**Tuning the density of Ti2VSi3 (Amm2) through the biaxial strain in the (010) plane**

At what biaxial strain in the (010) plane does the density of Ti2VSi3 (Amm2) reach 4.774 g/cm³, within 0.005 g/cm³? Calculations with LDA in CP2K answer the question. Runs were possible at a fixed set of values, namely -1, -0.5, 0, +0.5 and +1 %.

We start at −1 %. The result is 4.843 g/cm³. The result is too high. Basic physics says that stretching a crystal usually lowers its density. This makes 0 % the sensible next setting. It returns 4.795 g/cm³. Drawing a straight line through the last two results points to about +0.44 %. The closest setting we can use is +0.5 %. It gives 4.771 g/cm³. It lies within the tolerance of the target. No further run is needed.